The search covers 13 crystals that contain tungsten. For each candidate, VASP 6.6.1 calculates the density of states at the Fermi level with PBE. The target is 1.140 states/eV per atom, with a tolerance of 0.030 states/eV per atom.

Earlier calculations give the volume per atom for every candidate. They are listed below.

```
candidate  structure  volume per atom (Å³)
RuWSi          P-62m                14.196
TiW             Cmmm                16.170
Ta2WC3         P-3m1                10.978
WN           WC type                10.374
WMoSb2         P-3m1                21.714
Nb2NiWMo4     P4/mmm                15.856
WSO6          P4/mmm                12.474
MnW             R-3m                14.217
MnW             Cmmm                13.923
WMoN2           Pmm2                10.300
HfWN2          P-3m1                11.008
VWN2            P3m1                 9.531
NbW2C3         P-3m1                10.749
```

In earlier results for crystals that contain tungsten, the volume per atom and the density of states at the Fermi level mostly rise together. Candidates with a larger volume per atom are therefore expected to have a higher density of states at the Fermi level. This guides the choice.

Candidate one is Nb2NiWMo4. It yields 1.225 states/eV per atom.

The value exceeds the target. A crystal with a smaller volume per atom is chosen next: RuWSi, at 14.196 Å³. It gives 1.135 states/eV per atom.

This is the crystal the search was looking for. It was found after two runs.